This example shows how to search 11 crystals that contain gallium for a Young's modulus of 41.84 GPa, to within 5.00 GPa, by calculating the Young's modulus of one candidate at a time with PET-MAD-S 1.6+D3(BJ) in UPET 0.3.1. The table below lists the mean nearest-neighbour distance of each candidate, taken from earlier calculations.

\begin{tabular}{lrr}
\hline
candidate & structure & mean nearest-neighbour distance (Å) \\
\hline
GaCu2BSe4 & I-4 & 2.201 \\
Ga3CuAsPTe2 & I2\_12\_12\_1 & 2.447 \\
GaInS2 & Pm & 2.367 \\
AlGa2As3 & I-4m2 & 2.442 \\
AlGaIn2S6 & R3 & 2.438 \\
Ga8P5N3 & I-4m2 & 2.109 \\
AlGa3In3P7 & R3m & 2.388 \\
AlGaSbAs & R3m & 2.500 \\
Sc4AlGaN6 & Pmmn & 2.131 \\
GaInTeSe & P3m1 & 2.633 \\
GaIn3Se4 & Pm & 2.570 \\
\hline
\end{tabular}

Earlier results for crystals that contain gallium show that those with a larger mean nearest-neighbour distance mostly have a lower Young's modulus. We use this to guide our choice. The search starts with GaInS2, for which we obtain 50.44 GPa. Too high. Following the rule of thumb, we move to a larger mean nearest-neighbour distance and try AlGa3In3P7 (2.388 Å), which gives 100.61 GPa. Against the rule of thumb, AlGa3In3P7 takes us further from the target. This shows that mean nearest-neighbour distance is not the only thing that matters, but we continue. We are above the target, so we go to AlGaSbAs, whose mean nearest-neighbour distance is larger at 2.500 Å. This gives 85.46 GPa. The result is above the target, so the next candidate should have a larger mean nearest-neighbour distance. We choose GaIn3Se4, with 2.570 Å, and get 43.15 GPa. This is close enough, so this crystal is our answer after four runs.